PET-OMat-S calculations in UPET 0.3.1 locate the biaxial strain in the (0001) plane that gives GaIn3N4 (P3m1) an in-plane stress of 1.285 GPa, within 0.200 GPa. The setup permits calculations at -1, -0.5, +0.5 and +1 % and at no other settings.

The search begins at +1 %, which gives 2.422 GPa.

The current result is too high, and more stretching needs more tensile stress. The search therefore tries -0.5 % next and obtains -1.246 GPa.

The straight line through the two latest runs hits the target at about +0.54 %. We take +0.5 %, the nearest setting, and obtain 1.222 GPa.

That result meets the tolerance, and the search ends after three runs.